We want the minimum direct gap of GeBi4Te7 (P-3m1) to come to 0.336 eV, give or take 0.006 eV, and we look for the biaxial strain in the (0001) plane that does this. Each run is a rev-vdW-DF2 calculation in Quantum ESPRESSO 7.5. We can only run the calculation at the following settings: -1, -0.5, 0, +0.5 and +1 %.

Our first calculation is at 0 %. It gives 0.399 eV. Too high. With only one point we do not yet know which way to move, so we run at -0.5 % and get 0.427 eV. Fitting a straight line through the last two results gives about +1.13 %. The next run is at +1 %, as close as we can get, and it gives 0.338 eV. Since this lies within the tolerance, we stop here.